For PbS (rock salt), the share of S replaced by Te is sought at which the transverse speed of sound equals 2.02 km/s to within 0.02 km/s. The calculations employ PBEsol and were run in SIESTA. Runs are possible at 0, 25, 50, 75 and 100 % and at no other settings.

The initial run was made at 75 % and produced 1.86 km/s. This value is too low, and a single run does not show in which direction to proceed. A second run was therefore made at 25 %, giving 2.02 km/s. The result is within the tolerance, so no further runs are required.